## Which of the crystals that contain bromine has the effective hole mass I was after

The question is which of 14 crystals that contain bromine has an effective hole mass of 0.95 mₑ, within 0.04 mₑ. I calculated the effective hole mass one candidate at a time with PBE in VASP. The table below lists the minimum direct gap of every candidate, as known from earlier calculations.

```
candidate	minimum direct gap (eV)
Bi4PBrO4 (C2/m)	0.419
NaBr (CsCl type)	3.468
In3I2Br (P-6m2)	1.098
KLiBr2 (P4/mmm)	3.385
KAgIBr (R3m)	2.201
W2Pb6Br3ClO10 (Amm2)	2.604
Tl2BrCl (P4/mmm)	2.062
Cs2TlBiBr6 (Fm-3m)	1.751
RbPbI2Br (P4/mmm)	1.486
Cs2Sn2I3Br3 (Pmmm)	0.425
Tl12Br8NF (P4/m)	1.040
Mn2PBr (R-3m)	0.938
Cu2IBr (Pmc2_1)	0.801
Li4BrCl3 (R-3m)	5.074
```

Earlier results for crystals that contain bromine suggest that the effective hole mass is mostly larger when the minimum direct gap is larger. That guided my choice. I began with Bi4PBrO4. Its effective hole mass comes out at 0.56 mₑ. To bring the value up, In3I2Br is chosen for its larger minimum direct gap (1.098 eV). Result: 0.25 mₑ. That result for In3I2Br goes against the trend, so the minimum direct gap alone doesn't decide it. I continued from this point. To bring the value up, W2Pb6Br3ClO10 is chosen for its larger minimum direct gap (2.604 eV). Result: 0.97 mₑ. So this is the crystal I was looking for.